This search looks among 10 point defects in crystals that contain gallium for a defect formation energy of 3.503 eV within 0.100 eV. Each candidate is calculated in turn with r2SCAN in VASP. Listed here is maximum shift of a host atom for the candidates, as found in earlier calculations.

| candidate | crystal structure | defect | max. shift of a host atom (Å) |
|---|---|---|---|
| GaIn2P3 | Imm2 | Ga-on-P antisite (next to 2 Ga and 2 In), cell of 30 atoms | 0.122 |
| AlGaAsP | R3m | P interstitial, cell of 29 atoms | 0.919 |
| GaBP2 | R3m | P-on-Ga antisite, cell of 28 atoms | 0.230 |
| GaInTe2 | R-3m | Ga-on-Te antisite, cell of 28 atoms | 0.207 |
| Al3GaP4 | Amm2 | P vacancy (next to 4 Al), cell of 31 atoms | 0.339 |
| GaAlAs2 | R3m | As-on-Ga antisite (site 2 of 2), cell of 32 atoms | 0.177 |
| Ga2InP3 | Cmc2_1 | P vacancy (site 3 of 3), cell of 23 atoms | 0.489 |
| Ga5InAs6 | Cm | Ga vacancy (site 4 of 5), cell of 23 atoms | 0.235 |
| Sc3Al4GaN8 | Cm | Al vacancy (site 1 of 4), cell of 31 atoms | 1.016 |
| Nb6AlGa | Pm-3 | Nb vacancy, cell of 31 atoms | 0.233 |

The choice of candidates draws on earlier results for point defects in crystals that contain gallium, in which those with a larger maximum shift of a host atom mostly show a higher defect formation energy.

A first calculation on the Ga-on-P antisite in GaIn2P3 yields 2.503 eV.

Since the result is too low, the Ga vacancy in Ga5InAs6 is chosen next for its larger maximum shift of a host atom of 0.235 Å, and it gives 3.468 eV.

This crystal is the one that was looked for, and the search ends here.